Goal: find the share of Se replaced by Te that gives WMoSe3S (Pmn2_1) a volume per atom of 21.4 Å³, to within 0.2 Å³. Each run is a PBE+D3(BJ) calculation in GPAW. We can only run the calculations at 0, 33.3, 66.7, 83.3 and 100 %.

The first run, at 83.3 %, gives 21.9 Å³.

This is too high. One run does not show which way to go, so we try 66.7 %. It gives 21.3 Å³.

This meets the target: 66.7 % gives 21.3 Å³. The search took two runs.

An interpolation between runs puts exactly 21.4 Å³ at about 69.5 %.